The minimum optical phonon frequency of crystals of space group P-4m2 and the choice of a candidate

The aim is to find, among 11 crystals of space group P-4m2, one with a minimum optical phonon frequency of 281.17 cm⁻¹ within 4.00 cm⁻¹. Candidates are calculated one at a time with PBEsol in VASP.

From earlier calculations, the candidates have the following values of bulk modulus.

| candidate | bulk modulus (GPa) |
|---|---|
| Al2Ga3InP6 | 82.09 |
| Al3CuAs2S2 | 79.97 |
| Al3AsP2 | 81.86 |
| HfTaC2 | 203.09 |
| Cd4TeS3 | 55.59 |
| Al3BSb4 | 61.46 |
| GaTlSb2 | 42.69 |
| GeSiC2 | 203.67 |
| Ga3CuP2S2 | 84.85 |
| Ga4AsP3 | 81.42 |
| Y3GaN4 | 124.15 |

Within crystals of space group P-4m2, earlier data show that crystals with a higher bulk modulus mostly also have a higher minimum optical phonon frequency. This is used to direct the search. Starting with Al3CuAs2S2, the result is 65.61 cm⁻¹. This is too low, so a crystal with a higher bulk modulus is taken next: GeSiC2, whose bulk modulus is 203.67 GPa. It gives 282.21 cm⁻¹. This crystal is the one sought, and the search ends here.